## Search over biaxial strain in the (001) plane for a target volume per atom in Zr3HfO8 (Amm2)

The question is at which biaxial strain in the (001) plane the volume per atom of Zr3HfO8 (Amm2) reaches 11.75 Å³, within 0.02 Å³. Calculations with PBE in VASP answer it. Runs are available only at -0.75, 0, +0.75 and +1.5 %.

The first setting is -0.75 %. It gives 11.33 Å³.
The last result was too low. The next setting was chosen on the side indicated by a known effect. That effect is that stretching a crystal usually gives it more volume. With +0.75 %, the value is 11.61 Å³.
From a straight line through the last two runs, the target lies at about +1.50 %. At +1.5 %, the nearest setting, the result is 11.75 Å³.
This is within the tolerance of the target, so the search stops.